We search for the biaxial strain in the (001) plane that brings the density of TiCo8Mo3 (P-4m2) to 9.387 g/cm³. The tolerance is 0.020 g/cm³. All runs use PET-OMat-S in UPET. The settings available for runs are -1, 0, +1 and +2 %, and no others.

First run: at 0 %, the value is 9.273 g/cm³.

The value so far is too low. We know that stretching a crystal usually lowers its density. This points to −1 % as the next setting. It gives 9.389 g/cm³.

The result lies within the tolerance. No further runs are needed.